Search among crystals of space group Immm for a specified value of the maximum zone-centre phonon frequency without LO shift

Calculations with PET-OMat-S in UPET are used to find, among 10 crystals of space group Immm, a crystal whose maximum zone-centre phonon frequency without LO shift equals 688.5 cm⁻¹ to within 10.0 cm⁻¹. Only one candidate is calculated at a time.

The following table lists the bulk modulus of the candidates as determined in earlier calculations.

```
candidate   bulk modulus (GPa)
Co3Ni2Si10                 155
Mn2Fe3                     151
Zr2TiN3                    240
ZrTi2N3                    247
Co3Ir2                     200
Ni2IrSi6                   163
Sr3Ni2O5                    91
Ta2VC3                     295
Zr2HfN3                    241
Sc2AlP3                     93
```

In earlier results for crystals of space group Immm, the bulk modulus and the maximum zone-centre phonon frequency without LO shift mostly increase together. This relation, limited to crystals of space group Immm, served as a guide in the search.

1. Starting with Sr3Ni2O5, a value of 546.4 cm⁻¹ is obtained.
2. This result is too low, so a crystal with a higher bulk modulus is taken next: Co3Ni2Si10, with a bulk modulus of 155 GPa. It gives 387.3 cm⁻¹.
3. The result for Co3Ni2Si10 departs from the target despite the rule of thumb. Since the bulk modulus is evidently not all that matters, the search is continued with the remaining candidates. With the result below the target, Ta2VC3 is selected next for its higher bulk modulus of 295 GPa. This yields 688.0 cm⁻¹.

This crystal is thus the one sought, and no further candidates were calculated. In total, three runs were made.